# Strain along [111] under uniaxial stress required for a target volume per atom in MgO (rock salt)

At which strain along [111] under uniaxial stress does MgO (rock salt) have a volume per atom of 9.742 Å³, within 0.005 Å³? This is determined with PET-OMat-S calculations in UPET 0.3.1. Calculations can be set up at 0, +0.5, +1 and +1.5 % and at no other settings.

A first calculation at 0 % yields 9.639 Å³. The value is too low. Since stretching a crystal usually gives it more volume, the next run uses +1 %, which gives 9.709 Å³. A straight line through the last two runs reaches the target near +1.47 %. The nearest available setting, +1.5 %, gives 9.744 Å³. That meets the target within the tolerance. The search stops here after three runs.